# Biaxial strain in the (11-20) plane and the electronic permittivity of AlGaInN3 (P3m1)

Search for the biaxial strain in the (11-20) plane that brings the electronic permittivity of AlGaInN3 (P3m1) to 8.30, within 0.03. The values are calculated with PBE in VASP. The set of possible settings is fixed. It consists of -1.5, -0.75, 0, +0.75 and +1.5 %.

The search begins at 0 %, with a result of 7.96. Too low. A single run cannot tell which way to go. The next run is at +0.75 %: 8.12. By a linear estimate the target lies near +1.59 %. The nearest setting available is +1.5 %. Result: 8.30. The result is close enough to the target 8.30. No further run is needed.